### Tuning the formation energy of AlInO3 (R32) by share of O replaced by S

Goal: a formation energy of -2.306 eV/atom for AlInO3 (R32), within 0.100 eV/atom, by choice of share of O replaced by S. The runs are done with r2SCAN+D3(BJ) in the unnamed code. The calculations can be set up for the following settings and no others: 0, 33.3, 66.7, 83.3 and 100 %.

We start at 66.7 % and obtain -1.411 eV/atom.

The result exceeds the target. A second run at 33.3 % is needed to see the trend, and it yields -1.968 eV/atom.

A straight line through the last two runs reaches the target at about 13 %. The nearest available setting is 0 %, which gives -2.518 eV/atom.

The settings 0 % and 33.3 % are neighbours, and the target of -2.306 eV/atom lies between their results. Neither result is within the tolerance. The closest is 0 %, with -2.518 eV/atom. A straight line between the two results reaches the target at about 13 %.